Here is our question. Which of 10 crystals of space group P2_1 has a maximum atomic spin moment of 2.313 μB, within 0.050 μB? We calculate the maximum atomic spin moment for one candidate at a time, using PBE in the unnamed plane-wave code. Before we start, let us look at what is known. Earlier calculations provide the density of states near the Fermi level of each candidate. The table lists them.

```
candidate,DOS within 0.2 eV of the Fermi level (states/eV per atom)
CrAlCuSb,0.6
MnCrAlSb,0.7
Mn2AlSb,0.5
MnFeGe2,0.7
Mn2SiGe,0.7
Mn2AlAs,0.6
CrCoSi2,0.7
CrAlCoSb,0.7
Mn2AlP,0.6
InCo2Sb,0.9
```

Earlier results for crystals of space group P2_1 show a trend. Those with a higher density of states near the Fermi level mostly have a smaller maximum atomic spin moment. We use this to guide our choice.

First we calculate CrCoSi2. The result is 0.443 μB.

The result is below what we want. We turn to CrAlCuSb, which has a lower density of states near the Fermi level of 0.6 states/eV per atom. Its calculation gives 1.833 μB.

The target is higher than this. We move to a crystal with a lower density of states near the Fermi level. That is Mn2AlSb, at 0.5 states/eV per atom. The result is 2.346 μB.

The result for Mn2AlSb is 2.346 μB. That lies within the tolerance. The search ends here.